Looking through crystals that contain silicon for a given volume per atom

Among 13 crystals that contain silicon, which one reaches a volume per atom of 12.6 Å³, to within 0.2 Å³? Candidates are calculated one by one with PET-OMat-S in UPET. Each candidate's mean atomic mass is already available and appears in the table below.

<table>
<tr><th>candidate</th><th>structure</th><th>mean atomic mass (u)</th></tr>
<tr><td>Ti3Nb3SiGe2</td><td>P-62m</td><td>66</td></tr>
<tr><td>HfTaSi4</td><td>F222</td><td>79</td></tr>
<tr><td>Nb3Si3C5</td><td>Cm</td><td>38</td></tr>
<tr><td>Li2MnSiO4</td><td>I-42m</td><td>20</td></tr>
<tr><td>Co3Si2</td><td>P-6m2</td><td>47</td></tr>
<tr><td>LiFe6Si4</td><td>R-3m</td><td>41</td></tr>
<tr><td>Ti2NiMoSi4</td><td>Pm</td><td>45</td></tr>
<tr><td>Pt2Si</td><td>P6_3/mmc</td><td>139</td></tr>
<tr><td>PdIrSi2</td><td>P4/mmm</td><td>89</td></tr>
<tr><td>CoRu3Si4</td><td>Pm</td><td>59</td></tr>
<tr><td>ZrZn4Si2GeN8</td><td>P1</td><td>37</td></tr>
<tr><td>ZnSiO3</td><td>C2/m</td><td>28</td></tr>
<tr><td>PdSi</td><td>Pmmn</td><td>67</td></tr>
</table>

For crystals that contain silicon, those whose mean atomic mass is higher have mostly had a volume per atom that is larger as well, according to earlier results. That guides which candidate comes next.

Starting with LiFe6Si4, the volume per atom is 11.8 Å³.

The result is below the target. I turn to a crystal with a higher mean atomic mass, CoRu3Si4 (59 u), which gives 13.2 Å³.

A straight line through the last two results puts the target at a mean atomic mass of about 51 u. Of those left, Co3Si2 comes nearest (47 u). It gives 11.9 Å³.

Summary after three runs: the search found no crystal. With 12.6 Å³ as the target, the search rule and the results in hand place the wanted mean atomic mass between 47 u and 59 u, and no remaining candidate has a value there. The closest result was 13.2 Å³, for CoRu3Si4.